# Tuning the strain normal to the plane of Ti2AlGa (Cmmm) by biaxial strain in the (100) plane

The biaxial strain in the (100) plane is sought at which Ti2AlGa (Cmmm) has a strain normal to the plane of -0.794 %, with a tolerance of 0.100 %. Calculations with PBE in CP2K 2026.2 decide the question. Calculations are available only at the following settings: -1.5, -0.75, +0.75 and +1.5 %.

Starting at -0.75 %, the result is 0.570 %. The setting +1.5 % is chosen next, since the value so far is too high and a crystal that is stretched in a plane usually gets thinner across it. The calculation at +1.5 % gives -1.043 %.

The runs at -0.75 % and +1.5 % bracket the target, so +0.75 %, lying between them, is calculated next and gives -0.530 %. The search ends without a setting within the tolerance. The neighbouring settings +0.75 % and +1.5 % give results on either side of -0.794 %. The nearest result is that of +1.5 %, -1.043 %. A straight line between the two results gives the target at approximately +1.14 %.

All runs described above are listed below in the order in which they were made.

```
strain (%)  normal strain (%)
-0.75                   0.570
1.5                    -1.043
0.75                   -0.530
```